At which biaxial strain in the (0001) plane does the in-plane stress of SiGe7 (P3m1) reach −1.5 GPa, within 0.1 GPa? This is answered with GFN1-xTB calculations in tblite 0.8.0. The available settings are limited to -1, -0.5, +0.5 and +1 %.

Run 1 at +1 % yields 1.4 GPa. Current result: too high. Because more stretching needs more tensile stress, the search moves to +0.5 %. Result: 0.7 GPa. From a straight line through the two latest results, the target is expected near −1.07 %. At −1 %, the nearest setting available, the result is −1.5 GPa. This meets the target of −1.5 GPa within tolerance, so no further runs are needed.